Worked example: which of the sulfur-doped crystals has the wanted maximum gap near the Fermi level

The task is to find, among 9 sulfur-doped crystals, a crystal with a maximum gap near the Fermi level of 2.37 eV, within 0.09 eV. The maximum gap near the Fermi level is computed for one candidate after another, using r2SCAN in the unnamed code. Earlier calculations provide one number per candidate, the change in volume per atom. The table shows them.

```
candidate	crystal structure	defect	change in volume (%)
SrSiO3	cubic perovskite	S-doped, cell of 40 atoms	8.8
Ga2In2AsP3	Cmm2	S-doped, cell of 32 atoms	0.3
ZnAg2SiO4	Pc	S-doped, cell of 32 atoms	2.9
In2AsP	P-4m2	S-doped, cell of 32 atoms	0.5
YGaO3	Pnma	S-doped, cell of 40 atoms	3.4
Al4GaSb5	Imm2	S-doped, cell of 30 atoms	-1.7
Al5In2As4P3	R3m	S-doped, cell of 42 atoms	-0.1
MgWO4	P2/c	S-doped, cell of 24 atoms	8.7
CaTiO3	Pnma	S-doped, cell of 40 atoms	4.3
```

For sulfur-doped crystals, earlier results link the change in volume per atom to the maximum gap near the Fermi level. A larger change in volume per atom mostly comes with a larger maximum gap near the Fermi level. The search follows this trend.

1. A first calculation for S-doped Al4GaSb5 yields a maximum gap near the Fermi level of 0.95 eV.
2. This is too low. So we choose a crystal with a larger change in volume per atom: S-doped ZnAg2SiO4, with 2.9 %. It gives 0.67 eV.
3. For S-doped ZnAg2SiO4, the value went the wrong way. So the change in volume per atom does not fully determine the outcome. The search goes on. We are below the target. We therefore move to a larger change in volume per atom. The candidate S-doped MgWO4 has 8.7 % and gives 2.64 eV.
4. Too high. Next comes S-doped CaTiO3, with a smaller change in volume per atom of 4.3 %. It yields 2.42 eV.

The result agrees with the target 2.37 eV within the tolerance. The search ends with this crystal after four runs.